**Matching a prescribed Fermi velocity within a set of crystals of space group P4mm**

This section seeks, among 8 crystals of space group P4mm, one whose Fermi velocity is 4.91 ×10⁵ m/s within 0.10 ×10⁵ m/s. Each candidate is calculated in turn with rev-vdW-DF2 in Quantum ESPRESSO 7.5. The table below lists the mean nearest-neighbour distance of each candidate, taken from earlier calculations.

| candidate | mean nearest-neighbour distance (Å) |
|---|---|
| ZnCuO2 | 1.968 |
| ZnSnSe2 | 2.638 |
| Ni2SeS | 2.239 |
| Fe2SeS | 2.188 |
| ZnSnTe2 | 2.837 |
| CuAgSn2 | 2.815 |
| Cu2SeS | 2.335 |
| ZnSnS2 | 2.509 |

Within crystals of space group P4mm, earlier results show that the Fermi velocity is mostly higher where the mean nearest-neighbour distance is larger. This tendency guides the selection.

First, Cu2SeS is calculated, giving a Fermi velocity of 4.08 ×10⁵ m/s. To bring the value up, the next candidate is ZnSnS2, whose mean nearest-neighbour distance is larger at 2.509 Å. The result is 4.36 ×10⁵ m/s. Since the value is too low, a crystal with a larger mean nearest-neighbour distance is chosen next. This is CuAgSn2, with 2.815 Å, and it gives 8.71 ×10⁵ m/s. According to a linear estimate from the last two results, the target lies at a mean nearest-neighbour distance of about 2.548 Å. Among those left, ZnSnSe2 is nearest (2.638 Å) and gives 5.05 ×10⁵ m/s. After four runs, the search ends without a match. Going by the results so far and the rule that guided the search, the wanted crystal should have a mean nearest-neighbour distance between 2.509 Å and 2.638 Å, yet none of the untried candidates falls in that range. The closest result was that of ZnSnSe2, with 5.05 ×10⁵ m/s.